### Finding the biaxial strain in the (001) plane that gives CsI (rock salt) a wanted minimum direct gap

For CsI (rock salt), the minimum direct gap is to be brought to 4.976 eV, within 0.010 eV, by choosing the biaxial strain in the (001) plane. Calculations with HSE06@PBE in GPAW 26.7.0 at different settings settle the question. Before these calculations, the structures were relaxed with PBEsol, which is not the method used for the values themselves. Calculations are available only at -3, -1.5, 0, +1.5 and +3 %, so the answer has to be chosen from among these settings.

Starting at 0 %, the result is 4.934 eV.

The value is below the target, but one run alone does not show the direction, so we try -1.5 % next and obtain 4.980 eV.

This meets the target of 4.976 eV within the tolerance, which ends the search.

Interpolating between the runs, we estimate that a value of exactly 4.976 eV would lie at about -1.37 %.